Among 12 crystals of space group I4mm, I look for one with a band gap of 3.21 eV, within 0.20 eV, calculating one candidate at a time with HSE06 in VASP. The geometries are those relaxed with PBEsol, a separate step with another method. Here is the known mean atomic mass of every candidate.

```
candidate	mean atomic mass (u)
KMnTlF4	53.5
TaNbO5	50.6
RbScTiO4	34.6
Al4Bi3Sb	107.1
BaBiSe2Br	116.8
SrLaScO4	47.9
ZrHfPb2O6	78.0
Cs2SnI5Br	122.1
Pb3TeSeS	143.4
BaZr2PbO6	62.3
CsKMnF4	43.3
Cs2MnHF5	46.3
```

For crystals of space group I4mm, earlier results show the band gap mostly falling as the mean atomic mass rises. I use this to pick the next candidate.

First comes BaZr2PbO6. Its band gap is 4.77 eV.

That is too high, so I take a crystal with a higher mean atomic mass next: ZrHfPb2O6, whose mean atomic mass is 78.0 u. It gives 3.23 eV.

It falls within the tolerance, so this crystal is the one, found after two runs.